## Tuning the density of ZrHfTiTe6 (P3m1) by varying the biaxial strain in the (0001) plane

At which biaxial strain in the (0001) plane does the density of ZrHfTiTe6 (P3m1) come to 7.250 g/cm³, within 0.020 g/cm³? This is found out here by a series of calculations with PBE+D3(BJ), carried out in VASP. Calculations can be run only at the following settings: -1.5, -0.75, 0, +0.75 and +1.5 %.

First, the calculation is run at +1.5 %, giving 7.172 g/cm³. A value that is too low has been obtained. As stretching a crystal usually lowers its density, the next run is made at +0.75 %. This run yields 7.251 g/cm³. The required accuracy has been reached, and the search is finished with two runs. For exactly 7.250 g/cm³, a setting of about +0.759 % would be needed, if the runs are interpolated.